At which biaxial strain in the (001) plane does TiMoTe4 (P4/mmm) have a strain normal to the plane of 0.81 %, within 0.20 %? We answer this question with PBEsol calculations in GPAW 26.7.0. Our runs are limited to the settings -1.5, -0.75, +0.75 and +1.5 %.

The first run, at +1.5 %, gives -1.87 %.

The current value is too low, and a crystal that is stretched in a plane usually gets thinner across it. The next setting is therefore -0.75 %. It returns 0.93 %. This meets the target of 0.81 % within the tolerance, and the search finishes after two runs.